Which of 9 films with (110) faces has a density of states near the Fermi level of 0.4 states/eV per atom, within 0.1 states/eV per atom? The density of states near the Fermi level is calculated for one candidate at a time with PBEsol in Quantum ESPRESSO. Earlier calculations provide the mean nearest-neighbour distance for every candidate, as shown below.

| candidate | crystal structure | film | mean nearest-neighbour distance (Å) |
|---|---|---|---|
| Ni2AuSn(110) | Heusler | 6.5 Å | 2.5935 |
| InN(110) | – | 8 Å, In at the surface | 2.2603 |
| Hf5C2N3(110) | I4/mmm | 9.1 Å | 2.1837 |
| MoB4(110) | Immm | 5.1 Å | 1.8055 |
| CoNiPt2(110) | Pmmm | 6.4 Å | 2.5696 |
| Ni3Sn4(110) | C2/m | 3.8 Å | 2.5117 |
| Nb4WO5(110) | – | 10 Å, W at the surface | 1.9921 |
| FePt(110) | P4/mmm | 5.7 Å | 2.6291 |
| ZrHfN2(110) | P4/mmm | 4.5 Å | 2.1968 |

Candidates are selected according to a trend among films with (110) faces: earlier results show that a larger mean nearest-neighbour distance mostly goes with a higher density of states near the Fermi level. The first candidate, Nb4WO5(110), gives a density of states near the Fermi level of 0.6 states/eV per atom. Too high, so the search turns to a smaller mean nearest-neighbour distance, choosing MoB4(110) (1.8055 Å), which gives 0.4 states/eV per atom. The search ends here, as this crystal fulfils the requirement.